**Value of share of Li replaced by Na giving a required mean nearest-neighbour distance for Li2Se (antifluorite)**

The mean nearest-neighbour distance of Li2Se (antifluorite) is to reach 2.8198 Å, within 0.0200 Å, by choice of the share of Li replaced by Na. Runs use PBEsol in VASP 6.6.1. Runs are possible only at the following settings: 0, 12.5, 50, 87.5 and 100 %.

The first run, at 0 %, gives 2.5752 Å. Because the first run, at the end of the range, already came out too low, the search moves to the remaining side and continues with 12.5 %: 2.5981 Å.

Not far enough yet. A run further on, at 87.5 %, yields 2.8693 Å. The target lies between the results at 12.5 % and 87.5 %, so 50 % is next. It gives 2.7827 Å. Between the neighbouring settings 50 % and 87.5 % the result passes 2.8198 Å without either coming within the tolerance. The nearest result is 2.7827 Å, for 50 %. A straight line between the two gives the target at about 66 %.